Using PBE in VASP, we look for the strain along [100] under uniaxial stress at which Cd4PTe2Br (Pmm2) has a volume per atom of 34.12 Å³, give or take 0.01 Å³. We can only run the calculation at 0, +0.8, +1.6 and +2.4 %.

At 0 %, the first run gives 33.91 Å³. The value so far is too low. Since stretching a crystal usually gives it more volume, the next setting to try is +0.8 %, which gave 33.99 Å³.

A straight line through the last two runs reaches the target at about +2.10 %. The nearest available setting is +2.4 %, which gives 34.12 Å³. With that, the result is within the tolerance and the search is done.

For reference, here are all the runs described above, in the order we made them.

| strain (%) | volume per atom (Å³) |
|---|---|
| 0 | 33.91 |
| 0.8 | 33.99 |
| 2.4 | 34.12 |